### Exercise: finding a target effective hole mass among crystals that contain magnesium

Among 17 crystals that contain magnesium, which one has an effective hole mass of 2.262 mₑ, to within 0.070 mₑ? Each candidate is calculated in turn with PBE, using VASP 6.6.1.

The table below lists the band gap of every candidate, taken from earlier calculations.

```
candidate           band gap (eV)
Mg2HgTe2Se (I-4m2)          0.722
Mg3CdO4 (P3m1)              1.212
MgCdB4C4 (P2/m)             0.498
Y2MgS4 (P-6m2)              1.844
Mg2Ge2AsP3 (C2)             1.306
NaMgBO3 (C2/c)              3.611
MgHfTa2O8 (P2)              3.901
Mg5Te2SeS2 (I-4m2)          1.861
MgZnGe2O4 (Pm)              2.171
MgZn5S6 (Cm)                2.204
Mg3Zn2CdTe6 (P3m1)          1.069
Mg2PbSeS2 (P3m1)            1.570
Mg3SbAs (C2/m)              0.406
MgZn3HgS5 (R3m)             0.935
MgZn5Pb2Te8 (P3m1)          0.883
MgZn4Se5 (R3m)              1.284
MgZn3Se4 (Cm)               1.389
```

In earlier results for crystals that contain magnesium, crystals with a larger band gap have usually had a larger effective hole mass. The search makes use of this trend.

We start with Mg3CdO4. Its effective hole mass is calculated to be 1.199 mₑ. Too low. A larger band gap should help, so MgZnGe2O4 is next, with a band gap of 2.171 eV. It gives 1.587 mₑ. A linear estimate from the last two results suggests a band gap of about 3.839 eV. Among those left, MgHfTa2O8 is nearest, with 3.901 eV. Its result is 2.268 mₑ. As this falls within the tolerance, the search ends with this crystal, after three runs in total.